A target mean nearest-neighbour distance among crystals of three elements

For 10 crystals of three elements, the question is which one has a mean nearest-neighbour distance of 3.180 Å, give or take 0.030 Å. The mean nearest-neighbour distance of each candidate is calculated in turn with AM05 in VASP.

The mean atomic mass is already known for every candidate and is listed below.

| candidate | structure | mean atomic mass (u) |
|---|---|---|
| GeSb2Se4 | I-4m2 | 90 |
| Ni2CuSb | Heusler | 76 |
| BiSI | Pnma | 123 |
| InPbTe2 | P4/mmm | 144 |
| Cu5AgSn6 | P-3m1 | 95 |
| Si5Ge6Pb | P3m1 | 65 |
| Si3SnO8 | Pmmm | 28 |
| BeCu3S4 | P-43m | 41 |
| TaSiGe | I4mm | 94 |
| AlIn3Se4 | Pm-3m | 86 |

The choice of candidates follows a pattern seen in earlier results for crystals of three elements: a higher mean atomic mass mostly comes with a larger mean nearest-neighbour distance.

The first candidate is Cu5AgSn6, and its mean nearest-neighbour distance comes out as 2.598 Å. The result falls short of the target. Moving to a higher mean atomic mass, the next candidate is InPbTe2 (144 u), which gives 3.170 Å. That makes it the crystal sought, and the search stops after two runs.